The aim was to find which of 12 crystals of space group R3 had a mean nearest-neighbour distance of 2.226 Å, within 0.008 Å. The mean nearest-neighbour distance was calculated with SevenNet-0 in SevenNet 0.13.0 for one candidate at a time. The candidates are listed below together with their mean atomic mass, which was known in advance.

\begin{tabular}{lr}
\hline
candidate & mean atomic mass (u) \\
\hline
MgZn5O6 & 37.3 \\
AlFeBi2O6 & 59.7 \\
HfZn2GeO6 & 47.8 \\
Lu2AlGaO6 & 54.3 \\
YGa3O6 & 39.4 \\
Mg2TiGeO6 & 26.5 \\
ZrHf3WMoN6 & 82.5 \\
LuAl3O6 & 35.2 \\
Ti2ZnCdO6 & 37.0 \\
NaTa2Ag3Sb2O12 & 57.2 \\
Ga3InO6 & 42.0 \\
ScIn3O6 & 48.5 \\
\hline
\end{tabular}

Among crystals of space group R3, a higher mean atomic mass had been found mostly to go with a larger mean nearest-neighbour distance in earlier results. The search made use of this trend.

The first calculation, for HfZn2GeO6, yielded 1.958 Å. To raise the result, a candidate with a higher mean atomic mass was selected, namely ZrHf3WMoN6 (82.5 u). It gave 2.224 Å. The value agreed with the target of 2.226 Å, so this crystal was taken as the one sought.